Goal: a band gap of 0.94 eV for FeS2 (Pnnm), within 0.01 eV, by choosing the strain along [001] under uniaxial stress. Method: LDA, run in VASP. Runs are available only at -1.6, -0.8, 0, +0.8 and +1.6 %.

The starting point is +0.8 %. There the value is 0.89 eV. The value lies below the target. One point does not fix the direction. So we try −0.8 % next, which gives 0.81 eV. By a linear estimate, the target lies at about +1.80 %. The nearest setting available is +1.6 %, which yields 0.93 eV. That result is close enough to the target of 0.94 eV. The search stops here.